This part asks at which biaxial strain in the (0001) plane the band gap of AlInO3 (R32) comes to 2.53 eV, with a tolerance of 0.01 eV. To answer this, calculations were run with PBEsol in GPAW. Only a fixed set of settings is available for the runs, namely -0.5, 0, +0.5 and +1 %.

At -0.5 %, the first calculation gives 2.57 eV.

Since the first result was too high and it came from the setting at the very end of the range, the search had to move in the only direction left. This led to 0 %, which gave 2.50 eV. The search ends without a match. The results for -0.5 % and 0 % bracket the target of 2.53 eV, but both are outside the tolerance, and there is no setting between them. The nearest result is 2.50 eV, from 0 %. Drawing a straight line between the two results gives an estimate of about -0.21 % for the target.